# Search over biaxial strain in the (0001) plane for a target minimum direct gap of MoN2 (P-6m2)

At which biaxial strain in the (0001) plane does MoN2 (P-6m2) reach a minimum direct gap of 1.21 eV, within 0.02 eV? This is determined by calculations with PBEsol in Quantum ESPRESSO 7.5. The permitted settings are 0, +0.75, +1.5 and +2.25 %. No other values can be requested.

Run 1: 0 %, result 1.33 eV. +1.5 % is run second. The first run used an extreme setting and gave too high a value, which leaves only settings on one side. The value for +1.5 % is 1.10 eV. From the last two points, a straight line predicts the target at about +0.78 %. Running at +0.75 %, the nearest available value, gives 1.22 eV. The result matches 1.21 eV within the tolerance. The search ends after three runs.